**Selecting from crystals of space group R3m a crystal of given effective hole mass**

The question here is which of 8 crystals of space group R3m has an effective hole mass of 0.31 mₑ, within 0.01 mₑ. The effective hole mass is calculated with r2SCAN+D3(BJ) in VASP 6.6.1, for one candidate at a time. Before these calculations were made, the structures had been relaxed with a different method, r2SCAN.

Earlier calculations provide the band gap for every candidate, as collected below.

```
candidate   band gap (eV)
Al5As4P              1.74
Ga3In2As4P           0.39
Zn2Cd2SeS3           0.97
Al7Sb2P5             0.42
Cd5Te2SeS2           0.44
Al5Sb3As2            0.82
Ga5As4P              1.13
Al2AsP               1.72
```

The candidates are chosen with a rule drawn from earlier results for crystals of space group R3m, in which those with a larger band gap have mostly shown a larger effective hole mass. We begin with Al5Sb3As2, for which the calculation gives 0.23 mₑ. To raise the result, a crystal with a larger band gap is chosen, namely Ga5As4P at 1.13 eV, and it yields 0.15 mₑ. With Ga5As4P the result moves away from the target rather than towards it. The band gap is thus not all that matters, though it still guides the further search. Since the result falls short of the target, we turn to a larger band gap and take Al5As4P, with 1.74 eV, which gives 0.31 mₑ. Al5As4P meets the target with 0.31 mₑ, after three runs in all.